This search covers 16 crystals of three elements. The goal is a density of 16.237 g/cm³, within 0.300 g/cm³. Each candidate is calculated in turn with SevenNet-l3i5 in SevenNet. Each candidate has a known mean atomic mass. These values are listed here.

```
candidate           mean atomic mass (u)
Zr3HfO8 (Pm-3m)                     48.3
SnC2O6 (C222)                       26.5
Ta3NbO10 (Pm)                       56.8
Al3InSb4 (P-43m)                    85.4
In2Ni3Cu (P-6m2)                    78.2
Cu2SeS (P3m1)                       59.5
NiPtSn2 (Pnnm)                     122.8
Ti3InO6 (R3)                        35.4
Mo3SiC2 (P6_3/mmc)                  56.7
GaAlSb2 (P-4m2)                     85.1
Si2GeC5 (Cm)                        23.6
FeNiIr2 (P4/mmm)                   124.7
Cu5AuSn6 (C2/m)                    102.2
Ti3InN2 (P6_3/mmc)                  47.7
AlGaO3 (R3)                         28.9
RbBrF6 (R-3)                        34.9
```

Candidates are chosen with one trend in mind. In earlier results for crystals of three elements, those with a higher mean atomic mass mostly show a higher density.

For Ta3NbO10, the first candidate, the density is 6.637 g/cm³. The value falls short of the target. The search moves to a higher mean atomic mass. FeNiIr2 has 124.7 u and gives 16.316 g/cm³. The search is complete after two runs. This crystal meets the target.